For ZnS (P6_3mc), we vary the biaxial strain in the (11-20) plane until the mean nearest-neighbour distance matches 2.3302 Å to within 0.0010 Å, calculated with PBEsol in the unnamed plane-wave code. No setting other than -0.8, 0, +0.8 and +1.6 % can be sampled.

Starting from 0 %, the calculation gives 2.3190 Å. +1.6 % is chosen next because the value is too low and stretching a crystal usually moves its atoms apart. This run gives 2.3295 Å. This value falls inside the tolerance, which concludes the search.